Calculations with MACE-MPA-0 in MACE 0.3.16, one candidate at a time, are used to find which of 9 crystals of space group I-4 has a volume per atom of 9.956 Å³, within 0.600 Å³.

We already know the mean atomic mass of all candidates:

| candidate | mean atomic mass (u) |
|---|---|
| NaGa2AgSe4 | 73.27 |
| BaZrHfSnO6 | 62.17 |
| LaScNb2O8 | 41.47 |
| ZrSi2GeO8 | 29.00 |
| Zr2HfSnSe8 | 92.62 |
| Al5Sb4As | 69.69 |
| HfSi4GeP8 | 43.66 |
| AgMo2BiO8 | 53.06 |
| SrCaNbGaO6 | 38.63 |

We can be guided by a trend seen before in crystals of space group I-4: those with a higher mean atomic mass mostly have a larger volume per atom. The first candidate is AgMo2BiO8, and its volume per atom comes out as 14.050 Å³. The result is above the target. The next candidate should have a lower mean atomic mass, so we take LaScNb2O8 (41.47 u) and obtain 12.980 Å³. Since the value is too high, we look for a lower mean atomic mass. ZrSi2GeO8, at 29.00 u, gives 9.893 Å³. This is the crystal we were looking for, so the search ends after three runs.